Here we're looking for the biaxial strain in the (001) plane that gives MgF2 (rutile) a band gap of 6.964 eV, within 0.010 eV. The calculations are done with PBE in VASP 6.6.1. The runs are limited to -1.6, -0.8, 0, +0.8 and +1.6 %, with nothing in between.

At 0 %, the result is 6.851 eV.

The value is below the target, but one run doesn't tell us which way to move. At +1.6 % we get 6.735 eV.

From a straight line through the last two runs, the target should be around -1.56 %. We run at -1.6 %, the nearest available setting, and get 6.965 eV.

This result meets the target within the tolerance, and with three runs made, we're finished.